Target: an elastic constant C33 of 150.24 GPa, within 10.00 GPa, among 13 crystals of space group P6/mmm. Calculations are PET-OMAD-S in UPET 0.3.1, one candidate per run.

From earlier calculations I already have the formation energy of each candidate:

```
candidate  formation energy (eV/atom)
KYAg10                         −0.021
TiB2                           −1.128
LaZn5                          −0.276
Hf3TaB8                        −0.979
Na2Tl                          −0.091
NbMoB4                         −0.549
NaZn2                           0.092
AuC6                            0.422
CaPt5                          −0.493
SrGa2Pt3                       −0.856
LaAg3Si2                       −0.202
HfTi3B8                        −1.090
HfTa3B8                        −0.814
```

Earlier results for crystals of space group P6/mmm show that those with a higher formation energy mostly have a lower elastic constant C33. I use this to choose the next candidate. Candidate 1 is TiB2. Result: 443.78 GPa. Above target. Next candidate: LaAg3Si2, formation energy −0.202 eV/atom, which is higher. It gives 158.47 GPa. That matches 150.24 GPa within tolerance, so I have my crystal.